# Screening of crystals of four elements by mean nearest-neighbour distance

The aim is to find, among 10 crystals of four elements, one with a mean nearest-neighbour distance of 2.164 Å within 0.010 Å. Candidates are calculated one after the other with PBE in VASP 6.6.1.

For all candidates, the mean atomic mass is known in advance:

```
candidate  structure  mean atomic mass (u)
ZrHfTiN3        P3m1                    60
HfV5CN5         P3m1                    43
HfTi3CN3         R3m                    47
La2VMnO6      P4/mmm                    48
ZnSiSbP         Pmm2                    62
MgCdCu2O4         Pm                    41
Sr2PtS2O2       Imm2                    67
SrSc2ZrO6        R32                    36
Hg3Ru9B2C      P-3m1                   103
ZrRuPBr         Pmm2                    76
```

For crystals of four elements, earlier results indicate that the mean nearest-neighbour distance is mostly larger where the mean atomic mass is higher. The choice of candidates follows this.

1. For the first candidate, SrSc2ZrO6, the mean nearest-neighbour distance comes out as 2.058 Å.
2. Being below the target, this calls for a higher mean atomic mass. HfTi3CN3, at 47 u, gives 2.162 Å.

This result lies within the tolerance, so this crystal is the one looked for.